Calculations with PBEsol in Quantum ESPRESSO are used to find the share of S replaced by Se at which TaCu3S4 (P-43m) has a formation energy of -0.6272 eV/atom, to within 0.0080 eV/atom. At settings other than 0, 25, 50, 75 and 100 %, no runs could be done.

Starting at 100 % gives a value of -0.4770 eV/atom. With the first run at the limit of the range and its value too high, only the settings on the far side were left to try. 50 % came next and gave -0.5575 eV/atom. A straight line through the last two runs reaches the target at about 7 %. The nearest available setting is 0 %, which gives -0.6303 eV/atom. The difference from the target is within the tolerance, and the search was complete after three runs.